The aim is to find the biaxial strain in the (001) plane at which the density of ZrVC2 (P4/mmm) reaches 6.09 g/cm³, within 0.02 g/cm³. Calculations with PBEsol in Quantum ESPRESSO 7.5 are used to answer this. Only the settings -1.5, 0, +1.5 and +3 % were available for the runs.

The first run, at 0 %, gives 6.38 g/cm³.

At this point the result is too high. It is known that stretching a crystal usually lowers its density. This points the search toward +1.5 %, where the value is 6.23 g/cm³.

A straight line through the last two runs reaches the target at about +2.9 %. The nearest available setting is +3 %, which gives 6.08 g/cm³.

This is within the tolerance of the target, so the search ends here.

The table below lists all runs described above, in the order in which they were made.

```
strain (%),density (g/cm³)
0,6.38
1.5,6.23
3,6.08
```